The study searches 8 crystals that contain nickel for one with a volume per atom of 11.04 Å³, within 0.07 Å³. We compute the volume per atom for one candidate after another, using EAM in LAMMPS 22 Jul 2025. The table lists the mean atomic mass of each candidate, which is already known.

\begin{tabular}{lr}
\hline
candidate & mean atomic mass (u) \\
\hline
Fe3Ni8Pt (C2/m) & 69.3 \\
CoNi2Cu4 (Imm2) & 61.5 \\
FeNi3Pd3Pt (P-4m2) & 93.3 \\
Co3Ni3Cu2 (P4mm) & 60.0 \\
CoNi (NiAs type) & 58.8 \\
Ni5Ag2 (C2/m) & 72.7 \\
CoNiPdPt (Cmmm) & 104.8 \\
CoNi3 (P4/mmm) & 58.8 \\
\hline
\end{tabular}

The choice follows a trend in earlier results for crystals that contain nickel: a higher mean atomic mass usually comes with a larger volume per atom. For CoNi2Cu4, the first candidate, we obtain a volume per atom of 11.45 Å³. Too high. The next candidate, CoNi3, has a lower mean atomic mass (58.8 u) and yields 11.10 Å³. With this result the search finds its crystal and stops after two runs.